The search covers 12 crystals of space group P-6m2. Goal: an elastic constant C11 of 296.4 GPa, within 9.0 GPa. Each candidate is run separately with MACE-MPA-0 in MACE. Below, the volume per atom of each candidate, taken from earlier calculations.

```
candidate   volume per atom (Å³)
TaNb3N4                     10.9
CaMg4Zr                     25.3
ZnCo3NiCu3                  11.6
Co2Ni2SiGe                  11.2
NaMg14Ta                    22.5
Sc2TlP3                     21.0
ZrMoCS                      14.0
Y4P2Se3                     27.4
Al2Ni7Si2                   12.0
Sc2Zr2GaIn                  21.5
In3Pd8Sb                    17.4
Co5Pd3                      12.8
```

For crystals of space group P-6m2, a larger volume per atom has mostly come with a lower elastic constant C11 in earlier results, and the choice uses this. Starting with Sc2TlP3 gives 117.8 GPa. To bring the value up, the next candidate has a smaller volume per atom: ZrMoCS (14.0 Å³). It returns 268.3 GPa. Joining the last two results by a straight line points to a volume per atom of roughly 12.7 Å³. Co5Pd3 lies nearest with 12.8 Å³ and yields 292.7 GPa. The search ends with Co5Pd3, at 292.7 GPa, after three runs.